Runs with Stillinger-Weber in LAMMPS 22 Jul 2025 are used to find the strain along [010] under uniaxial stress at which ZnHgS2 (Cm) reaches a uniaxial stress of -2.00 GPa. A deviation of up to 0.20 GPa is accepted. Calculations are available only at -3, -1.5, +1.5 and +3 %.

At +1.5 %, the first run gives 1.26 GPa. A result that is too high calls for a change of setting. The change is chosen because more stretching needs more tensile stress. -1.5 % is taken next. It yields -1.18 GPa. A linear estimate gives about -2.5 %. The run is made at -3 %, as close as the settings allow. The result is -1.96 GPa. This is within the tolerance. The search ends here.